Search for a maximum zone-centre phonon frequency without LO shift target among crystals that contain tin

Which of the 11 crystals that contain tin has a maximum zone-centre phonon frequency without LO shift of 161.9 cm⁻¹, to within 9.0 cm⁻¹? Calculations with rev-vdW-DF2 in CP2K answer this, taking one candidate at a time.

Values of mean atomic mass, already known for all candidates, are as follows.

```
candidate                  mean atomic mass (u)
Cs2BaSnBr2Cl4 (I4/mmm)                       82
SiSn (wurtzite)                              73
PtSnS4 (P3m1)                                74
SrSnO3 (cubic perovskite)                    51
BaSn2 (CdI2 type)                           125
Nb2SnS6 (P-3m1)                              55
HfSnSe2S2 (P2/m)                             87
YSn3 (Cu3Au type)                           111
TiSn (P6_3/mmc)                              83
BaSn5 (P6/mmm)                              122
SnSe (Cmcm)                                  99
```

For crystals that contain tin, earlier results indicate that the maximum zone-centre phonon frequency without LO shift is mostly lower where the mean atomic mass is higher. The search uses this as a guide. PtSnS4 is calculated first. Its maximum zone-centre phonon frequency without LO shift is 342.3 cm⁻¹. The result exceeds the target. The next candidate has a higher mean atomic mass: SnSe (99 u), giving 156.0 cm⁻¹. This is the crystal sought. The search is complete after two runs.